PET-OMat-S calculations in UPET, one candidate at a time, seek a maximum zone-centre phonon frequency without LO shift of 318.5 cm⁻¹ (within 20.0 cm⁻¹) among 10 crystals that contain gallium. The table lists the bulk modulus of each candidate, as obtained in earlier calculations.

```
candidate   structure  bulk modulus (GPa)
Al2GaAsP2          Cm                  73
Al2GaB2N5         R3m                 223
AlGa2SbAs2      I-4m2                  56
Sc4AlGa3N8       P3m1                 149
Al4GaSb5          R3m                  48
GaCoAgAu         P4mm                 113
GaCu6Pt        P4/mmm                 147
GaBi3Br3        Pm-3m                  36
GaCo        CsCl type                 171
Ga6PN5           P3m1                 135
```

The choice is guided by earlier results for crystals that contain gallium: where the bulk modulus is higher, the maximum zone-centre phonon frequency without LO shift is mostly higher as well.

For Sc4AlGa3N8, the first candidate, the maximum zone-centre phonon frequency without LO shift is 716.6 cm⁻¹. To bring the value down, AlGa2SbAs2 with a lower bulk modulus (56 GPa) is calculated next: 345.8 cm⁻¹. A straight line through the last two points calls for a bulk modulus of about 49 GPa. Al4GaSb5, whose bulk modulus is 48 GPa, comes nearest and gives 320.5 cm⁻¹. This crystal meets the target 318.5 cm⁻¹ within the tolerance and ends the search after three runs.